Which of the crystals that contain oxygen has the wanted effective electron mass

Using PBEsol in FLEUR MaX-R8.1, we calculate the effective electron mass of 9 crystals that contain oxygen one by one until one reaches 0.62 mₑ, within 0.02 mₑ. Before these calculations, the structures had been relaxed with another method, PBE.

The table below lists the minimum direct gap of each candidate, taken from earlier calculations.

| candidate | structure | minimum direct gap (eV) |
|---|---|---|
| AlInO3 | R-3c | 1.925 |
| GeO2 | rutile | 1.157 |
| Cu2GeO2 | C2/c | 1.455 |
| LiLuO2 | R-3m | 4.189 |
| Ba2ZrTiO6 | Fm-3m | 2.269 |
| MgSiO3 | R3c | 5.097 |
| CaSnO3 | cubic perovskite | 2.247 |
| ZrO2 | I4_1/amd | 4.043 |
| K2TaNbO6 | P4mm | 2.357 |

To choose among the candidates, we use what earlier results for crystals that contain oxygen show: a larger minimum direct gap mostly comes with a larger effective electron mass.

The search starts with AlInO3, which gives 0.26 mₑ.

The value is too low. A larger minimum direct gap should help, so LiLuO2 (4.189 eV) is next. Its result is 0.77 mₑ.

Because this is too high, we try K2TaNbO6, which has a smaller minimum direct gap (2.357 eV), and obtain 0.41 mₑ.

The result falls short, and the next choice is ZrO2, whose minimum direct gap of 4.043 eV is larger. It yields 0.62 mₑ.

The search ends with this crystal, after four runs.